Using r2SCAN in VASP 6.6.1, I searched for the pressure at which Sn3N4 (Fd-3m) has a volume per atom of 13.026 Å³, within 0.040 Å³. The answer has to come from runs at 0, 3, 6, 9 and 12 GPa, as I cannot run at any other setting.

I started at 0 GPa, which gives 13.219 Å³. The current value is too high. From physics, pressure lowers the volume per atom. The next setting is therefore 3 GPa, and there the value is 13.016 Å³. The result meets the target of 13.026 Å³ within the tolerance, so the search ends after two runs. An interpolation between the runs gives about 2.85 GPa for exactly 13.026 Å³.